We look for the biaxial strain in the (0001) plane that brings the volume per atom of GePb3C2 (P3m1) to 23.4 Å³, to within 0.1 Å³, calculating with PBE in VASP 6.6.1. Only the settings -0.75, 0, +0.75 and +1.5 % were available for the calculations.

At 0 %, the first calculation gives 23.6 Å³.

The value so far is too high. Since stretching a crystal usually gives it more volume, the next setting should lie on the side that corrects this, so we try −0.75 %, which gives 23.4 Å³. With this result inside the tolerance, we can stop the search.